I need the strain along [001] under uniaxial stress at which GaAlN2 (P-4m2) has a band gap of 2.52 eV, with a tolerance of 0.01 eV. To find it I ran PBE calculations in FLEUR at several settings. Runs are available only at -3, -1.5, 0, +1.5 and +3 %.

At 0 % the result is 2.66 eV. The result lies above the target. To see which way the value moves, I made a second run at -1.5 %. It comes out at 2.72 eV. A straight line through the last two runs reaches the target at about +3.5 %. The nearest available setting is +3 %, which gives 2.52 eV. This value is acceptable, and I stopped the search.